# Crystals of two elements screened for a target transverse speed of sound

Task: among 14 crystals of two elements, find one with a transverse speed of sound of 2.07 km/s ± 0.10 km/s. Candidates are calculated one by one with PBEsol in VASP 6.6.1. For reference, the volume per atom of each candidate, known from previous calculations, is tabulated here.

| candidate | volume per atom (Å³) |
|---|---|
| K3As (P6_3/mmc) | 36.549 |
| GaAs (R-3m) | 23.021 |
| PtRu (P4/mmm) | 14.122 |
| LaY3 (Cu3Au type) | 31.817 |
| PdS (P4_2/mmc) | 18.377 |
| ZrV2 (cubic Laves) | 15.922 |
| Li3Ag (P6_3/mmc) | 16.337 |
| VB (rock salt) | 9.579 |
| Hf2Ge (I4/mcm) | 18.731 |
| AgMo (Cmmm) | 15.763 |
| TiBe (CsCl type) | 12.256 |
| HfSe (WC type) | 18.745 |
| YZn (R-3m) | 24.112 |
| Co3Ag (Cu3Au type) | 11.975 |

Earlier results for crystals of two elements show that those with a larger volume per atom mostly have a lower transverse speed of sound. This trend, which holds for crystals of two elements, was used to guide the choice.

First run, Co3Ag: transverse speed of sound 2.97 km/s.

Too high. Next is PdS, whose volume per atom is larger (18.377 Å³). Result: 1.80 km/s.

Linear estimate: volume per atom about 16.900 Å³. The closest remaining candidate is Li3Ag, at 16.337 Å³. Result: 2.08 km/s.

The crystal sought is therefore this one. No further candidates were examined.